### Finding the pressure that gives InGaZnO4 (R3m) a target band gap

Problem: find the pressure for which the band gap of InGaZnO4 (R3m) is 1.398 eV, within 0.010 eV. Method: calculations with LDA, carried out in VASP. We are restricted to runs at 0, 2.5, 5 and 10 GPa.

Starting at 0 GPa, we obtain 1.295 eV. Next comes 2.5 GPa, which gives 1.348 eV. It is chosen because the first run, made at the extreme setting, gave a value that was too low, so only settings on the opposite side are left to try. From a straight line through the two latest points, the target should be near 4.9 GPa. At 5 GPa, the nearest possible setting, we get 1.398 eV. This is within the tolerance of the target, so the search ends here.